# Screening crystals that contain boron by formation energy

Target: a formation energy of 0.27 eV/atom, within 0.06 eV/atom. Candidates: 10 crystals that contain boron. Each is calculated in turn with r2SCAN+rVV10 in VASP. For every candidate the mean atomic mass is known in advance:

| candidate | structure | mean atomic mass (u) |
|---|---|---|
| BAs | P6_3/mmc | 42.9 |
| InB2N3 | Cmcm | 29.7 |
| InB2PN2 | I-4m2 | 32.6 |
| GaBAs2 | P-6m2 | 57.6 |
| BaSc2B2O7 | R32 | 30.1 |
| AlBN2 | R3m | 16.5 |
| GaBP2 | Aem2 | 35.6 |
| B2SbN | C2/m | 39.3 |
| GaB2As2P | Amm2 | 45.4 |
| ScBN2 | R3m | 20.9 |

Among crystals that contain boron, a higher mean atomic mass has mostly gone with a higher formation energy in earlier results. The choice follows this trend.

For GaBP2, the first candidate, the formation energy comes out as 0.03 eV/atom. The last result is too low. A higher mean atomic mass points to B2SbN (39.3 u), which gives 0.07 eV/atom. Below the target. GaB2As2P has a higher mean atomic mass, 45.4 u, and gives 0.27 eV/atom. A match. Search finished after three runs.